Of 11 films that contain antimony, which reaches a work function of 4.07 eV (tolerance 0.02 eV)? Each candidate is calculated in turn with PBE in GPAW.

Mean nearest-neighbour distance of each candidate, from earlier calculations:

| candidate | crystal structure | film | mean nearest-neighbour distance (Å) |
|---|---|---|---|
| Ga5Sb2As3(100) | C2 | 4.7 Å | 2.591 |
| Cu2Au2SnSb(001) | – | 13 Å, Sb at the surface | 2.747 |
| Sc2Mn3Pt5Sb5(110) | – | 11 Å, Sc at the surface | 2.662 |
| Ga3SbS4(100) | I4/mmm | 8.2 Å | 2.552 |
| AlSb(100) | I-4m2 | 5.5 Å | 2.903 |
| BSb(110) | zinc blende | 5.6 Å | 2.249 |
| Cu2Sb(100) | P4/nmm | 8.1 Å | 2.563 |
| SnSb(100) | P4/mmm | 9.3 Å | 2.997 |
| Mn3Cu2Pt5Sb5(110) | – | 11 Å, Cu at the surface | 2.613 |
| Bi3Sb(010) | Cm | 4.5 Å | 3.041 |
| In2BiSb(100) | – | 10 Å, Sb at the surface | 3.094 |

Guide for the search: in films that contain antimony, earlier results pair a larger mean nearest-neighbour distance mostly with a smaller work function.

For AlSb(100), calculated first, the result is 4.13 eV. A larger mean nearest-neighbour distance should lower the result. Candidate SnSb(100) (2.997 Å) gives 4.07 eV. The target was 4.07 eV, and this crystal meets it. Search stopped after two runs.